At which share of Ga replaced by Mg would the lattice parameter a of GaP (zinc blende) come to 5.58 Å, within 0.01 Å? We answered this with PBE runs in the unnamed plane-wave code. The available runs covered 0, 6.25, 12.5 and 25 % and no other settings.

The search began at 0 %, with a result of 5.51 Å. Because the first run, at an extreme setting, already gave a value that was too low, the search could only move in one direction. 12.5 % came next and gave 5.55 Å. Following a straight line through the previous two runs to about 21.9 %, we ran at the nearest setting, 25 %, and obtained 5.59 Å. The value was within the tolerance, which ended the search.